At which thickness of a film with (110) faces does the electron affinity of ZnSe (zinc blende) reach 3.56 eV, within 0.01 eV? You answer this with r2SCAN calculations in GPAW 26.7.0. You can run the calculation only at 6, 8, 10 and 11.9 Å.

Run one uses 6 Å and returns 3.48 eV.

The first value is too low, and the setting behind it already lies at the edge of the range. The remaining candidates all lie on one side, and 8 Å comes next. It yields 3.55 eV.

The value is within the tolerance, and the search ends after two runs.